## Among crystals of two elements, one crystal with the wanted Drude plasma energy

The aim is to find, among 13 crystals of two elements, one with a Drude plasma energy of 2.593 eV within 0.200 eV. Candidates are calculated one at a time with PBEsol in Quantum ESPRESSO 7.5. The Fermi velocity of every candidate is known from previous calculations and is tabulated as follows.

| candidate | structure | mean Fermi velocity (×10⁵ m/s) |
|---|---|---|
| Fe3Si | Cu3Au type | 2.342 |
| ZrN | rock salt | 10.438 |
| YPt3 | Cu3Au type | 4.152 |
| TiAl | WC type | 2.948 |
| PtRu3 | P-6m2 | 5.090 |
| Ag3Pd | Cu3Au type | 8.866 |
| ZrCu | P4/nmm | 4.969 |
| AgRu | R-3m | 3.721 |
| Ni2Si | I4/mmm | 6.432 |
| ZrBr2 | fluorite | 1.674 |
| W2Mo | CdI2 type | 7.952 |
| PtRh | I4_1/amd | 3.805 |
| VB2 | P6/mmm | 5.032 |

Within crystals of two elements, earlier data show that crystals with a higher Fermi velocity mostly also have a higher Drude plasma energy. This is used to direct the search.

The first candidate is TiAl, whose Drude plasma energy comes out as 4.697 eV. The result exceeds the target, so the search turns to a lower Fermi velocity. With ZrBr2, whose Fermi velocity is 1.674 ×10⁵ m/s, the value is 2.713 eV. This matches the target of 2.593 eV within the tolerance, so the search is complete.